## How to search crystals that contain indium for a target maximum zone-centre phonon frequency without LO shift

Which of these 10 crystals that contain indium has a maximum zone-centre phonon frequency without LO shift of 293 cm⁻¹, to within 20 cm⁻¹? To find out, we calculate the maximum zone-centre phonon frequency without LO shift for one candidate at a time, using PBE in the unnamed code. The following table gives one value per candidate: its mean nearest-neighbour distance, as found in earlier calculations.

```
candidate,mean nearest-neighbour distance (Å)
In3Ni2 (P-3m1),2.66
AlGaIn2N4 (Cm),1.98
Ga3In2As5 (C2),2.53
In5AsN4 (Imm2),2.24
InAs (wurtzite),2.68
In4SbAsP2 (R3m),2.63
In3As2P (Imm2),2.62
InCu7O4 (C2/m),1.91
In2WO6 (P4_2/mnm),1.99
TaInB4 (Pmmm),2.02
```

Earlier calculations on crystals that contain indium show a trend that guides our choice: crystals of this kind with a larger mean nearest-neighbour distance mostly have a lower maximum zone-centre phonon frequency without LO shift. We start with In2WO6, whose maximum zone-centre phonon frequency without LO shift comes out as 799 cm⁻¹. Since the value exceeds the target, the next candidate should have a larger mean nearest-neighbour distance. The calculation for In3As2P, whose mean nearest-neighbour distance is 2.62 Å, gives 293 cm⁻¹. This falls within the tolerance, so the search is complete after two runs, and this crystal is our answer.